I want to know at which biaxial strain in its plane the minimum direct gap of InBiSe3 (single layer) reaches 1.90 eV, within 0.01 eV. I answer this with HSE06@PBE calculations in GPAW 26.7.0. The crystal structures were relaxed beforehand with PBE, not with the method used here. The available runs cover -1.6, -0.8, 0, +0.8 and +1.6 % and nothing in between.

My first calculation is at +1.6 %. It gives 1.83 eV. My first run used a setting at one end of the available range, and the value came out too low. That left only the settings on one side. I ran 0 % next, and it gave 1.97 eV. By a linear estimate from the last two runs, the target lies near +0.80 %. I run the closest available setting, +0.8 %, and get 1.90 eV. This result meets the target within the tolerance, and three runs were enough.